In this example, the strain along [001] under uniaxial stress is sought at which the Fermi velocity of AlRu (CsCl type) reaches 5.610 ×10⁵ m/s, within 0.005 ×10⁵ m/s. The question is answered by calculations with PBEsol in VASP. Runs are restricted to a fixed set of settings, namely -1.6, -0.8, 0, +0.8 and +1.6 %.

A value of 5.671 ×10⁵ m/s is found in the first run, which is made at 0 %. Here the result lies too high. To find out which way to go, a second run is needed, and it is made at +0.8 %. A value of 5.639 ×10⁵ m/s is obtained. A straight line through the last two runs reaches the target at about +1.52 %. The nearest setting available is +1.6 %, where 5.613 ×10⁵ m/s is obtained. The result is close enough to the target, 5.610 ×10⁵ m/s, and no further runs are needed. In total, three runs were made.